We want the volume per atom of Mg2OsH6 (Fm-3m) to equal 8.31 Å³, within 0.01 Å³. The setting we vary is the uniaxial strain along z. Each run is a PBE calculation in the unnamed code. Keep in mind that only a few settings are available. They are -5.11, 0, +0.4 and +0.82 %.

The first run is at 0 %. It gives 8.28 Å³.
The current value is too low. Here the physics helps, since stretching a crystal usually gives it more volume. The next setting is therefore +0.4 %. It gives 8.31 Å³.
We have hit the target within the tolerance. The search is over.